**Search over biaxial strain in the (001) plane for a chosen volume per atom of Cu4Pd (P4_2/m)**

For Cu4Pd (P4_2/m), the biaxial strain in the (001) plane is varied until the volume per atom reaches 12.336 Å³ within 0.020 Å³. Each run is a PET-MAD-S 1.6 calculation in UPET 0.3.1. No values are stored for settings other than -2.4, -1.2, 0, +1.2 and +2.4 %.

A first calculation at +2.4 % yields 12.399 Å³. The value so far is too high. Since stretching a crystal usually gives it more volume, the next run uses +1.2 %, which gives 12.329 Å³. This is within the tolerance, so the search ends here.